For Rh (fcc), the shear strain between [110] and [001] is sought at which its mean nearest-neighbour distance comes to 2.6375 Å, within 0.0030 Å, by means of LDA calculations performed with VASP. Calculations are available only at 0, +2.25, +4.5 and +6.75 %, so the answer can be given only in terms of these settings.

At 0 %, the initial run produces 2.6566 Å. The opening run used a setting at the limit of the range, and its value turned out to be too high. This left only one side of the range open, so the search moved on to +4.5 %, where the value was 2.6146 Å.

The last two runs, joined by a straight line, suggest that the target lies at about +2.0 %. The next run therefore uses +2.25 %, the nearest setting available, and gives 2.6356 Å. With this value inside the tolerance, the search is complete, having taken three runs in total.